## Search over biaxial strain in the (0001) plane for a chosen band gap in Ca2SiCO6 (R32)

Question: at which biaxial strain in the (0001) plane does the band gap of Ca2SiCO6 (R32) reach 3.793 eV, within 0.008 eV? Answered by calculations with PBE in SIESTA 5.4.2. Available settings for the runs: -1.2, 0, +1.2 and +2.4 %. No other values can be run.

Initial setting 0 %. Result: 3.758 eV. With the value too low and only one run so far, the next run is at +1.2 %. It gives 3.701 eV. A linear estimate gives about −0.7 %. Run at −1.2 %, nearest possible: 3.793 eV. That meets the target 3.793 eV within tolerance. Search stopped after three runs.